**Matching a target band gap within sheets that contain hafnium**

Candidates from 10 sheets that contain hafnium are calculated one by one with r2SCAN in VASP until one has a band gap of 0.229 eV within 0.050 eV. From earlier calculations, the candidates have the following mean nearest-neighbour distances.

| candidate | mean nearest-neighbour distance (Å) |
|---|---|
| ZrHf2PbTe4S4 | 2.665 |
| Zr3HfTe2Se4S2 | 2.648 |
| HfPtS4 | 2.440 |
| ZrHf3Te2Se4S2 | 2.640 |
| Hf4Te7S | 2.768 |
| ZrHf3SeS7 | 2.550 |
| HfSnS4 | 2.547 |
| HfSn2Se6 | 2.694 |
| HfSnTe4 | 2.901 |
| HfSnSe4 | 2.683 |

For sheets that contain hafnium, earlier results indicate that the band gap is mostly smaller where the mean nearest-neighbour distance is larger. This guides the choice. For the first candidate, HfSn2Se6, the band gap is 0.665 eV. Too high. The next candidate has a larger mean nearest-neighbour distance: Hf4Te7S, at 2.768 Å, gives 0.214 eV. This result is within tolerance of the target, so this is the crystal sought.